The biaxial strain in the (0001) plane required for NbCuO3 (R-3c) to have a density of 5.940 g/cm³, within a tolerance of 0.010 g/cm³, is found through a series of PBE calculations in Quantum ESPRESSO 7.5. Runs can be carried out at -2, -1, 0, +1 and +2 %, and at no other setting.

The opening run is made at 0 % and gives 6.017 g/cm³. The value obtained so far is too high. Since stretching a crystal usually lowers its density, the next run uses +1 %, which gives 5.968 g/cm³.

The last two runs, joined by a straight line, point to roughly +1.6 %. At +2 %, the closest setting that can be used, the result is 5.920 g/cm³. The search ends without a setting that satisfies the tolerance. The results for +1 % and +2 %, adjacent among the available settings, bracket the target of 5.940 g/cm³ without falling within the tolerance of it. The closest result is 5.920 g/cm³, obtained with +2 %. A straight line between the two results meets the target near +1.6 %.

The table below collects the runs described above in chronological order.

| strain (%) | density (g/cm³) |
|---|---|
| 0 | 6.017 |
| 1 | 5.968 |
| 2 | 5.920 |